Finding a target volume per atom among crystals that contain arsenic

Among 12 crystals that contain arsenic, one with a volume per atom of 26.6 Å³ (tolerance 0.6 Å³) is wanted. Candidates are calculated singly with LDA in CP2K. The mean atomic mass of each candidate is already known:

```json
[
  {"candidate": "AsTeI", "structure": "P3m1", "mean atomic mass (u)": 110},
  {"candidate": "ZnPbAsP", "structure": "P3m1", "mean atomic mass (u)": 95},
  {"candidate": "AlInSbAs", "structure": "R3m", "mean atomic mass (u)": 85},
  {"candidate": "Ga3AlAs4", "structure": "P3m1", "mean atomic mass (u)": 67},
  {"candidate": "In4As3N", "structure": "Pmm2", "mean atomic mass (u)": 87},
  {"candidate": "GeAs2Te2S2", "structure": "Cm", "mean atomic mass (u)": 77},
  {"candidate": "AlIn2AsN2", "structure": "Cm", "mean atomic mass (u)": 60},
  {"candidate": "GaIn5Sb3As3", "structure": "Cm", "mean atomic mass (u)": 103},
  {"candidate": "FeAgAs", "structure": "P4/nmm", "mean atomic mass (u)": 80},
  {"candidate": "Al3Ga2As2N3", "structure": "Cm", "mean atomic mass (u)": 41},
  {"candidate": "GaAlAs2", "structure": "Pmn2_1", "mean atomic mass (u)": 62},
  {"candidate": "In6SbAsP4", "structure": "C222", "mean atomic mass (u)": 84}
]
```

Previous results for crystals that contain arsenic show mean atomic mass and volume per atom rising together in most cases, with a higher mean atomic mass usually paired with a larger volume per atom. This guides the selection.

The search begins with Ga3AlAs4, whose volume per atom is 22.2 Å³. Since the value is too low, we choose AlInSbAs, whose mean atomic mass is higher at 85 u. The result is 27.9 Å³. A linear estimate from the last two results points to a mean atomic mass near 81 u. The closest remaining candidate is FeAgAs, at 80 u, with a result of 14.4 Å³. The last two results, on a straight line, reach the target at a mean atomic mass of about 85 u. We take In6SbAsP4 (84 u), the nearest remaining, and get 26.7 Å³. This crystal meets the target of 26.6 Å³ within tolerance, so the search stops.